# Finding the biaxial strain in the (0001) plane at which GeSiC2 (P-6m2) reaches a target minimum optical phonon frequency

I search for the biaxial strain in the (0001) plane that brings the minimum optical phonon frequency of GeSiC2 (P-6m2) to 42 cm⁻¹ ± 1 cm⁻¹, calculating with PBE+D3(BJ) in VASP 6.6.1. Available settings: -0.75, 0, +0.75 and +1.5 %. Calculations at other settings are not possible.

The first run, at 0 %, gives 48 cm⁻¹. Too high so far. I probe +1.5 % to see which way the value moves, and obtain 42 cm⁻¹. This result lies within the tolerance of the target, and I stop after two runs.